Goal: among 17 crystals that contain tin, one with an effective hole mass of 1.982 mₑ, within 0.100 mₑ. Candidates run one by one with PBEsol in CP2K 2026.2. Earlier calculations give the band gap of each candidate:

| candidate | structure | band gap (eV) |
|---|---|---|
| SiGe2SnO8 | Immm | 1.4 |
| BaSnPCl | R3m | 1.2 |
| Si9Ge2Sn | Cm | 0.4 |
| MgHfZnSnO6 | R3 | 2.8 |
| Ti2Ge3SnO9 | P4/mmm | 1.4 |
| TiCd2SnO6 | R3 | 1.9 |
| Ge3Sn3N8 | R-3m | 0.5 |
| ZrHfGeSnO8 | Pm | 1.7 |
| HfPdSn | half-Heusler | 0.5 |
| NaLaHfSnO6 | I-4 | 3.7 |
| HfTiSn2O6 | P4/mmm | 1.1 |
| GeSnO4 | P2_1/c | 0.5 |
| Mg4SiSnO8 | F-43m | 2.9 |
| Cs2SnPbCl6 | P4/mmm | 1.1 |
| SnPbOF2 | Pmmn | 2.0 |
| Li2MnSnS4 | Pc | 1.0 |
| Si4SnC5 | R3m | 0.6 |

Earlier results for crystals that contain tin show that those with a larger band gap mostly have a larger effective hole mass. This guides the choice.

Run 1 is Ge3Sn3N8, with effective hole mass at 0.692 mₑ.

The value lies below the target, and a candidate with a larger band gap is taken: TiCd2SnO6 (1.9 eV), which gives 1.177 mₑ.

That is too low, so the next candidate has a larger band gap: MgHfZnSnO6, with 2.8 eV. It gives 2.915 mₑ.

Linear estimate from the last two results: band gap about 2.3 eV. Closest remaining is SnPbOF2, at 2.0 eV, giving 2.051 mₑ.

It is within tolerance, so this is the crystal sought.